Calculations with PBEsol in GPAW 26.7.0 tell us at which biaxial strain in the (001) plane the minimum direct gap of AlGa3P4 (Amm2) equals 1.545 eV within 0.008 eV. Only the settings -1.5, -0.75, 0, +0.75 and +1.5 % are available for a run, and the search stays within them.

Starting at +0.75 %, we find 1.467 eV. Too low, and with only one run we cannot yet choose a direction. At +1.5 %, the second run yields 1.376 eV.

From a straight line through the last two points, the target lies at about +0.11 %. The nearest setting, 0 %, gives 1.550 eV. That is close enough to the target of 1.545 eV, and the search ends here.

The table below lists every run described above, in the order in which we make them.

```
strain (%),minimum direct gap (eV)
0.75,1.467
1.5,1.376
0,1.550
```